The target is a shear modulus of 25 GPa, with a tolerance of 4 GPa, among 12 crystals of space group P-1. Each candidate is calculated in turn with SevenNet-0 in SevenNet 0.13.0.

Earlier calculations give the volume per atom for every candidate, as listed here.

| candidate | volume per atom (Å³) |
|---|---|
| VCrB2 | 8.748 |
| YNbO4 | 12.920 |
| BaGe2O5 | 13.214 |
| LaMnCrIr2As12 | 18.563 |
| KNaGa2O4 | 11.846 |
| Sc8AlGaN10 | 11.017 |
| HfSi2GeO8 | 9.517 |
| Mg4Zn2CoNiF16 | 11.662 |
| MgAs2H4O8 | 12.555 |
| Cs3Mg3Br5Cl4 | 31.525 |
| SiGe2SnO8 | 9.958 |
| ZrTi2NbO8 | 11.788 |

Guided by earlier results for crystals of space group P-1, the search assumes that a larger volume per atom mostly means a lower shear modulus.

The first candidate is SiGe2SnO8, and its shear modulus comes out as 118 GPa. Since the value is above the target, a candidate with a larger volume per atom is chosen: LaMnCrIr2As12, at 18.563 Å³. Its result is 33 GPa. That is too high, so a crystal with a larger volume per atom comes next: Cs3Mg3Br5Cl4, with 31.525 Å³. It gives 8 GPa. Search result: no match. Based on the results so far and the rule that guided the search, the wanted crystal should have a volume per atom between 18.563 Å³ and 31.525 Å³, but none of the untried candidates falls in that range. The closest value came from LaMnCrIr2As12, at 33 GPa.